Selecting from crystals that contain lithium a crystal with a required band gap

The question in this section is which of 11 crystals that contain lithium has a band gap of 4.04 eV, to within 0.20 eV. The band gap was calculated one candidate at a time with PW91 in GPAW. The geometries come from an earlier relaxation with PBEsol.

The mean atomic mass of each candidate is already known and is listed in the table below.

<table>
<tr><th>candidate</th><th>mean atomic mass (u)</th></tr>
<tr><td>NaLiTaNbO6 (R3)</td><td>40</td></tr>
<tr><td>NaLiTa2O6 (R3)</td><td>49</td></tr>
<tr><td>K2Li8TaNbO10 (P1)</td><td>26</td></tr>
<tr><td>Li4TeO5 (P-1)</td><td>24</td></tr>
<tr><td>Li4ZnIn2Co (R3m)</td><td>48</td></tr>
<tr><td>Li2NbSbO6 (R3)</td><td>32</td></tr>
<tr><td>Cs2LiTe3 (Cmcm)</td><td>109</td></tr>
<tr><td>Li2NbAsO6 (R3)</td><td>28</td></tr>
<tr><td>Ba6NaLiN2 (P-6m2)</td><td>88</td></tr>
<tr><td>Li2TaNbO6 (C2)</td><td>38</td></tr>
<tr><td>CsLiBi2O6 (R32)</td><td>65</td></tr>
</table>

Among crystals that contain lithium, previous results show that the band gap is mostly smaller where the mean atomic mass is higher, so the choice was guided by the mean atomic mass. The calculation for NaLiTaNbO6, the first candidate, gives 3.20 eV. As this is too low, a crystal with a lower mean atomic mass was needed, and K2Li8TaNbO10, at 26 u, gives 4.11 eV. The result is within the tolerance of the target, which means this is the crystal being looked for. The search took two runs.